We search 9 crystals of space group Pmm2 for a crystal with an effective electron mass of 0.634 mₑ, accepting deviations up to 0.020 mₑ. Each candidate is calculated separately with PBEsol in VASP. Earlier calculations provide the band gap for every candidate, and these values are collected in the table below.

| candidate | band gap (eV) |
|---|---|
| Mg3CdSeS3 | 1.968 |
| CsRbPb2IBr2Cl3 | 1.560 |
| NaZr2BiO6 | 3.094 |
| Zn3HgSe2S2 | 0.649 |
| Al2In2Sb3As | 0.324 |
| SrZr2PbO6 | 3.356 |
| Zr3HfS8 | 0.750 |
| LiHf2AlO6 | 2.182 |
| Mg8Te7Se | 2.125 |

Among crystals of space group Pmm2, a larger band gap has in earlier results mostly gone together with a larger effective electron mass. The search uses this to decide which candidate to try. For Mg3CdSeS3, with which the search opens, the result is 0.216 mₑ. To raise the value toward the target, a crystal with a larger band gap is chosen next: SrZr2PbO6, at 3.356 eV, which gives 0.639 mₑ. The crystal therefore matches the target within the tolerance and is the one the search was looking for.